# Search among crystals that contain sulfur by band gap

Which of 14 crystals that contain sulfur has a band gap of 3.678 eV, within 0.100 eV? The band gap is calculated for one candidate at a time with mBJ in VASP. Before these calculations, all structures had been relaxed with HSE06.

Already available for all candidates is the mean atomic mass, listed here.

| candidate | structure | mean atomic mass (u) |
|---|---|---|
| Ga2SiS | I-42d | 49.90 |
| In2CuAgS4 | I-4 | 66.16 |
| SnSeS | Pc | 76.58 |
| CdCu2GeSe2S2 | C2 | 66.77 |
| SnS2 | I-42d | 60.94 |
| In2SeS4 | I4/m | 62.41 |
| ZnS | P3m1 | 48.72 |
| Mg3ZnSe2S2 | Cmm2 | 45.04 |
| Mg3ZnS4 | P-43m | 33.32 |
| CuInS2 | I-42d | 60.62 |
| GeS2 | P4_12_12 | 45.58 |
| Mg3ZnSe2S2 | Pm | 45.04 |
| Ga2GeS | I-42d | 61.03 |
| Zn6SeS5 | P-62m | 52.63 |

Earlier results for crystals that contain sulfur show that those with a higher mean atomic mass mostly have a smaller band gap. This guides the choice of candidates.

1. A first calculation, for CuInS2, yields a band gap of 0.714 eV.
2. This is too low, so a crystal with a lower mean atomic mass comes next: Mg3ZnS4, whose mean atomic mass is 33.32 u. It gives 4.521 eV.
3. The next candidate, Mg3ZnSe2S2 (Cmm2), has a higher mean atomic mass (45.04 u), as the last result was too high. It gives 3.842 eV.
4. Next is ZnS, with a mean atomic mass of 48.72 u, closest among the remaining candidates to the estimate of 47.87 u from a straight line through the last two results. It gives 3.666 eV.

With this crystal found, the search is complete after four runs.